The aim was to find, among 12 crystals that contain tin, one whose maximum zone-centre phonon frequency without LO shift is 690 cm⁻¹ to within 20 cm⁻¹, calculating candidates one after another with SevenNet-l3i5 in SevenNet 0.13.0.

Below, each candidate is shown with its known mean atomic mass.

| candidate | mean atomic mass (u) |
|---|---|
| TaGaSn2O6 (P4/mmm) | 58.41 |
| SnPbBi2O6 (R-3) | 83.99 |
| InAuSnO4 (Pmc2_1) | 70.64 |
| LiAgSnN2 (P-4m2) | 52.31 |
| Mg2SnPF3 (P4/mmm) | 36.47 |
| ZnSn2O3 (P-3m1) | 58.47 |
| Cu3Rh3Sn2 (R-3m) | 92.10 |
| Ba3Ti2SnO9 (Amm2) | 51.36 |
| ZnSnN2 (P3m1) | 53.03 |
| NiCuAgSn (Pmn2_1) | 87.20 |
| SiGeSn2O8 (P3) | 38.84 |
| Sn3N4 (P6_3/m) | 58.88 |

The choice is guided by earlier results for crystals that contain tin, in which a higher mean atomic mass mostly came with a lower maximum zone-centre phonon frequency without LO shift.

The first candidate is Cu3Rh3Sn2, whose maximum zone-centre phonon frequency without LO shift comes out as 204 cm⁻¹.

This is too low, so we turned to a crystal with a lower mean atomic mass: ZnSnN2, whose mean atomic mass is 53.03 u, gives 607 cm⁻¹.

Joining the last two results by a straight line suggests a mean atomic mass of roughly 44.98 u. The closest remaining candidate is SiGeSn2O8, at 38.84 u, which yields 1044 cm⁻¹.

A straight line through the last two results puts the target at a mean atomic mass of about 50.33 u. Of the remaining candidates, Ba3Ti2SnO9 (51.36 u) comes nearest, and it gives 690 cm⁻¹.

This lies within the tolerance around the target of 690 cm⁻¹, so this crystal is the one sought, found after four runs.